## Tuning the volume per atom of In5CuAgSn (P4mm) by pressure

The question is at which pressure the volume per atom of In5CuAgSn (P4mm) reaches 21.988 Å³, within 0.040 Å³. I answer it with PBEsol calculations in VASP. I can run the calculation at 0, 0.5, 1 and 1.5 GPa and at no other setting.

The first run, at 0 GPa, gives 22.117 Å³. It is known that pressure lowers the volume per atom. The value I have is too high, so I stepped to 1 GPa on the appropriate side and obtained 21.734 Å³. The straight line through the last two results meets the target at about 0.34 GPa. At 0.5 GPa, the closest setting, the result is 21.915 Å³. No setting meets the target. The target of 21.988 Å³ lies between the results for 0 GPa and 0.5 GPa, which are neighbours, but neither is within tolerance. The closest is 0.5 GPa with 21.915 Å³. A straight line between the two results reaches 21.988 Å³ at about 0.32 GPa.